## Which biaxial strain in the (100) plane gives LiTaO3 (Cmcm) the wanted volume per atom

Using UPET 0.3.1 with PET-OMAD-S, runs for LiTaO3 (Cmcm) at different values of biaxial strain in the (100) plane are made until the volume per atom comes within 0.030 Å³ of 13.644 Å³. Available settings for the runs: -3, -2, -1 and 0 %, and no others.

Starting point 0 % yields 13.855 Å³. Result too high at this point. It is known that stretching a crystal usually gives it more volume. Following that, -1 % was tried and gave 13.700 Å³.

That step went the right way but not far enough, so the next run goes further, to -3 %. It gives 13.399 Å³. Between -3 % and -1 % the value must cross the target. A run at -2 %, in that interval, gives 13.550 Å³. Between the neighbouring settings -2 % and -1 % the result passes 13.644 Å³, but neither run lands within tolerance. Best available is -1 % (13.700 Å³). Interpolating linearly gives about -1.4 %.